### Choosing the share of Si replaced by Ni that gives Co3PtSi4 (R3) a wanted density of states near the Fermi level

At which share of Si replaced by Ni does the density of states near the Fermi level of Co3PtSi4 (R3) come to 0.57 states/eV per atom, within 0.03 states/eV per atom? This is answered with calculations in VASP, using PBE. Before these calculations, the structures were relaxed with another method. That method was PBEsol. We can run calculations at the following settings only: 0, 6.25, 12.5 and 25 %.

A first calculation at 25 % yields 0.90 states/eV per atom. With the starting setting at the edge of what is available and its result above the target, the search can only proceed in one direction. It moves to 6.25 %, where the calculation returns 0.38 states/eV per atom.

A straight line through the two latest runs suggests about 13.1 %. The run is made at 12.5 %, the closest available setting. It gives 0.56 states/eV per atom. The result lies within the tolerance. The search took three runs in total.